## Finding the share of Ta replaced by Nb at which Ta (bcc) reaches a target density

The task is to tune the share of Ta replaced by Nb for Ta (bcc) until its density is 10.401 g/cm³, give or take 0.400 g/cm³. Each run is a PBE calculation in Quantum ESPRESSO. Runs are possible only at 0, 25, 50, 75 and 100 %.

The search begins at 0 %, where the value is 16.438 g/cm³. The first run used the setting at one end of the range, and its value came out too high. Only settings on one side remain, so 25 % is next. It gives 14.467 g/cm³.

The last two runs define a straight line. It meets the target at roughly 77 %. At 75 %, the nearest setting, we get 10.482 g/cm³. That is close enough to 10.401 g/cm³. We stop here.

Below are all the runs from above. They appear in the order in which they were made.

```
share replaced (%)	density (g/cm³)
0	16.438
25	14.467
75	10.482
```